Sought is the thickness of a hydrogen-capped film with (110) faces at which SiGe (zinc blende) has an ionisation energy of 4.660 eV, within 0.020 eV. Calculations with PBE in SIESTA 5.4.2 are used. The crystal structures were relaxed with PBEsol before these calculations. The settings available for runs are limited to 3.9, 5.9, 7.9 and 9.8 Å.

The calculation at 3.9 Å yields 4.951 eV. With the end of the range already tried and found too high, the remaining settings all lay on one side. Of these, 7.9 Å was chosen next. It gave 4.540 eV. The results at 3.9 Å and 7.9 Å bracket the target. The next run, at 5.9 Å, gives 4.668 eV. This is within the tolerance, and the search ends.